A minimum optical phonon frequency of 103 cm⁻¹, with a tolerance of 3 cm⁻¹, is to be found among 15 crystals that contain arsenic. Each candidate is calculated separately with PBE in VASP.

The following table lists the previously calculated volume per atom of each candidate.

```
candidate    structure  volume per atom (Å³)
Al3GaSb2As2       Fmm2                26.801
B4SbAsP2           R3m                13.901
CaFe2AsP          I4mm                15.541
Ga4SbAsP2         Pmm2                23.639
SrMg2As2         P-3m1                25.463
GaAlAs2          P-4m2                23.666
Ca4AsPI2          C2/m                30.803
Al2Ga3As5          R3m                23.665
Al3BAs4          P-4m2                21.026
AlSbAs2          P-4m2                28.565
LiBeAs          P4/nmm                14.514
LaNiIrAs2       P4/nmm                18.440
GaSbAs2            R3m                30.076
In2BAs2P         I-4m2                22.761
CsCd4As3        P4/mmm                28.967
```

Among crystals that contain arsenic, minimum optical phonon frequency mostly falls as volume per atom rises according to earlier results. This trend was used to pick the next candidate. The search begins with LiBeAs. Its minimum optical phonon frequency comes out as 109 cm⁻¹. As the result is above the target, CaFe2AsP was chosen next for its larger volume per atom (15.541 Å³). This gives 172 cm⁻¹. The rule of thumb fails for CaFe2AsP, whose result is further from the target. This shows that volume per atom is not the whole story, and the search continues. To bring the result down, SrMg2As2 was tried, having a larger volume per atom of 25.463 Å³. It gives 103 cm⁻¹. This crystal meets the tolerance and is the one that was looked for.